Which shear strain between [110] and [001] gives BaTiO3 (cubic perovskite) a minimum direct gap of 1.825 eV, within 0.007 eV? Runs with PBE in CP2K 2026.2 settle it. Calculations can be done at 0, +0.75, +1.5 and +2.25 % and at no other setting.

At 0 % the result is 1.873 eV. Starting at the extreme setting left a value that is too high. Every remaining setting lies on one side. The next run uses +0.75 % and gives 1.839 eV. Right direction, too short a step. The next run goes on to +1.5 % and gives 1.804 eV. Neither neighbour is within the tolerance: +0.75 % and +1.5 % bracket 1.825 eV but both miss. Closest: +0.75 %, at 1.839 eV. A straight line between the two gives roughly +1.05 %.